One candidate at a time, LDA calculations in CP2K 2026.2 give the ionisation energy of 14 films with (11-20) faces, until one reaches 10.02 eV within 0.08 eV. Before these calculations, all structures had been relaxed with r2SCAN. Earlier calculations provide the band gap for the candidates as follows.

| candidate | crystal structure | film | band gap (eV) |
|---|---|---|---|
| InAgSe2(11-20) | P3m1 | 8.6 Å | 0.67 |
| Ga4CdAs4S(11-20) | R3m | 4.0 Å | 1.74 |
| Al3Ga2As5(11-20) | R3m | 6.0 Å | 0.35 |
| NaSbO3(11-20) | R-3 | 8.0 Å | 1.80 |
| ScAl2InN4(11-20) | P3m1 | 6.6 Å | 1.58 |
| GaInSb2(11-20) | R3m | 8.9 Å | 0.61 |
| GaInAsN(11-20) | R3m | 3.6 Å | 1.34 |
| GaAlN2(11-20) | R3m | 9.4 Å | 2.04 |
| AlGaAsP(11-20) | P3m1 | 7.9 Å | 1.63 |
| MgCdSe2(11-20) | R-3m | 3.9 Å | 1.20 |
| CdHClO(11-20) | P6_3mc | 9.1 Å | 2.71 |
| MgZn2Se3(11-20) | P3m1 | 8.1 Å | 2.01 |
| RbSbF6(11-20) | R-3 | 7.7 Å | 5.14 |
| CdPbSeS(11-20) | R3m | 6.1 Å | 1.38 |

Among films with (11-20) faces, a larger band gap mostly goes with a higher ionisation energy, according to earlier results. This guides the choice of candidates. First calculated is GaAlN2(11-20). Its ionisation energy comes out as 5.91 eV. With the value too low, RbSbF6(11-20) follows, with a larger band gap of 5.14 eV. It yields 9.98 eV. That is within the tolerance, which ends the search with this crystal.